**How I found the biaxial strain in the (010) plane for a chosen minimum direct gap in GaInS3 (Cm)**

At what biaxial strain in the (010) plane does GaInS3 (Cm) reach a minimum direct gap of 1.70 eV, within 0.01 eV? I worked it out with r2SCAN+D4 calculations in VASP 6.6.1. Before these calculations, the geometries had already been relaxed with LDA. Keep in mind that I can only compute at -0.75, 0, +0.75 and +1.5 %.

At 0 % the first calculation gives 1.82 eV. That is too high, and one run doesn't tell me which way to go, so I made a second run at +1.5 %. It gives 1.58 eV. Linearly, the last two runs point to about +0.75 %. I used +0.75 %, the nearest available setting, which comes out at 1.70 eV. Since this is within the tolerance, I ended the search here.

Here are all the runs I just described, in the order I made them:

\begin{tabular}{lr}
\hline
strain (\%) & minimum direct gap (eV) \\
\hline
0 & 1.82 \\
1.5 & 1.58 \\
0.75 & 1.70 \\
\hline
\end{tabular}